For MnNiO2 (P2/m), the density depends on biaxial strain in the (001) plane. The aim is a value of 5.77 g/cm³, within 0.02 g/cm³. The calculations are done with rigid-ion Morse in LAMMPS 22 Jul 2025. The settings at which a calculation may be performed are restricted to -3, -1.5, 0, +1.5 and +3 %.

The first run is at 0 %. It gives 6.02 g/cm³.

So far the result was too high. It is known that stretching a crystal usually lowers its density. That pointed to +1.5 % as the next setting. The run gave 5.90 g/cm³.

A straight line through the last two runs reaches the target at about +3.1 %. The nearest available setting is +3 %. It gives 5.78 g/cm³.

The target is met within the tolerance. That ends the search after three runs.